## Selecting from crystals of three elements by estimated Vickers hardness

Calculations with PBEsol in the unnamed code were run on 14 crystals of three elements, one at a time, to find one whose estimated Vickers hardness reached 7.8 GPa within 0.5 GPa.

The bulk modulus of each candidate was already known from earlier calculations:

| candidate | structure | bulk modulus (GPa) |
|---|---|---|
| Al2AsP | Pm | 79 |
| Ga3AlN4 | P3m1 | 192 |
| Al3P2N | Cmc2_1 | 114 |
| GaBAs2 | P3m1 | 92 |
| Al2GaN3 | Cmc2_1 | 197 |
| GaIn6As7 | R3m | 57 |
| GaIn2N3 | Imm2 | 150 |
| In6SbAs5 | P3m1 | 53 |
| In3AsP2 | Cc | 63 |
| GaIn2As3 | Imm2 | 59 |
| Si4GeC | P3m1 | 97 |
| AlInP2 | I-42d | 77 |
| Ge5SnN8 | Pm | 144 |
| SiGe5N8 | R-3m | 244 |

Guide for the choice: in earlier results for crystals of three elements, those with a higher bulk modulus mostly also had a higher estimated Vickers hardness.

The search began with AlInP2. Result: 5.8 GPa. Below target, so the search went to Si4GeC, whose bulk modulus of 97 GPa is higher. Result: 7.7 GPa. Its result lay within the tolerance, so this was the crystal looked for. The search ended after two runs.